**A search among crystals that contain bromine for a crystal with a given band gap**

Which of 15 crystals that contain bromine has a band gap of 3.42 eV, within 0.20 eV? We calculate the band gap one candidate at a time with HSE06@PBE in GPAW. The calculations start from structures that had already been relaxed with PBEsol. Each candidate's mean atomic mass, already known, appears in the table below.

\begin{tabular}{lrr}
\hline
candidate & structure & mean atomic mass (u) \\
\hline
CsSnI2Br & Imma & 117.1 \\
Cs2Ag4IBrCl4 & Pm & 87.2 \\
CsKIBr & P4mm & 94.7 \\
Rb2LiRhBr6 & P-3m1 & 76.0 \\
Sr2BrN & R-3m & 67.3 \\
NaLi3Br4 & Pm-3m & 45.4 \\
LaSBr & P4/nmm & 83.6 \\
In2BrCl & R-3m & 86.2 \\
Tl2Ge2I3Br3 & Cm & 117.4 \\
Cs4Br3Cl & Im-3m & 100.9 \\
Mg2AlTlBr8 & Cmmm & 76.6 \\
Ba2BrClF2 & P2\_1/m & 71.3 \\
InTlBrCl & P4mm & 108.6 \\
Ag3IBr2 & P-6m2 & 101.7 \\
Li4BrCl3 & C2/m & 26.8 \\
\hline
\end{tabular}

Previous results for crystals that contain bromine suggest that their band gap mostly falls as the mean atomic mass rises, being smaller where the mean atomic mass is higher. This relation guided which candidates were tried.

The search starts with Ba2BrClF2, for which the band gap is 6.19 eV. Since the result lies above the target, we turn to a crystal with a higher mean atomic mass, namely Ag3IBr2 (101.7 u), which yields 1.39 eV. From the last two results, a linear estimate suggests a mean atomic mass of about 88.8 u. Among the remaining crystals, Cs2Ag4IBrCl4 (87.2 u) lies nearest and gives 3.38 eV. This is the crystal that was sought, and the search ends here.